Search over share of Pd replaced by Ir for a target density in Pd (fcc)

For Pd (fcc), the share of Pd replaced by Ir is adjusted until the density comes to 11.314 g/cm³, within 0.500 g/cm³. The density is calculated with PBE in Quantum ESPRESSO 7.5. Runs are available only at 0, 25, 50, 75 and 100 %.

The first run, at 100 %, gives 22.061 g/cm³.
The starting setting was the most extreme one available. Its value exceeded the target. Settings on the far side do not exist, so the search moved the other way. With 50 %, the value is 16.739 g/cm³.
The last change helped, but not enough. The next setting is 0 %. There the value is 11.519 g/cm³.
The search finished after three runs. The last result is within the tolerance.